The goal is a mean nearest-neighbour distance of 2.76 Å, within 0.03 Å. The candidates are 14 crystals that contain tellurium. We compute them one by one using PET-MAD-S 1.6 in UPET. We do know the mean atomic mass of every candidate. The table lists it:

```
candidate,structure,mean atomic mass (u)
KNaHgTe2,P-4m2,103.6
Mg2TeS,Cm,52.1
Mg3Zn5Te8,Cm,88.8
AgInTe2,I-42d,119.5
Cd3HgTe2Se2,P3m1,118.9
PdPt2Te3,Cmc2_1,146.6
Na2Li2TeSe3,P3m1,53.0
LaTeF,P6_3mc,95.2
Pd2TeSeS2,Pc,80.6
SnTe,R3m,123.2
Al2Cu2TeS3,C2,50.6
MgZnTe2,P-4m2,86.2
Zn6CdTe4Se3,R3m,89.4
CdHg2SnTe4,Pmmm,142.8
```

Earlier results give us a hint for crystals that contain tellurium. Those with a higher mean atomic mass mostly have a larger mean nearest-neighbour distance as well. We let this guide the choice.

The first candidate is Al2Cu2TeS3. Its mean nearest-neighbour distance comes out at 2.32 Å. The value is below the target. Next comes a crystal with a higher mean atomic mass: LaTeF, at 95.2 u. Its result is 2.76 Å. This meets 2.76 Å within the tolerance. So the search has found its crystal.